I looked for the pressure that gives TaSi (P6_3/mmc) a volume per atom of 19.615 Å³, allowing 0.040 Å³ either way. The calculations use LDA in GPAW 26.7.0. The available runs cover 0, 1.5, 3 and 4.5 GPa and nothing in between.

I start at 4.5 GPa and get 19.326 Å³. At this point the value was too low, and it is known that pressure lowers the volume per atom. Following that, I tried 1.5 GPa, which gave 19.730 Å³. The linear estimate from the last two points is 2.4 GPa. I take 3 GPa as the nearest available setting. It gives 19.523 Å³. The search ends without a match. The target, 19.615 Å³, falls between the results for the neighbouring settings 1.5 GPa and 3 GPa, and neither of them is close enough. I list 3 GPa as the nearest, with 19.523 Å³. Interpolating linearly between the two, I would expect the target at about 2.3 GPa.

Each run discussed in this entry appears in the following table, in the order it was made.

| pressure (GPa) | volume per atom (Å³) |
|---|---|
| 4.5 | 19.326 |
| 1.5 | 19.730 |
| 3 | 19.523 |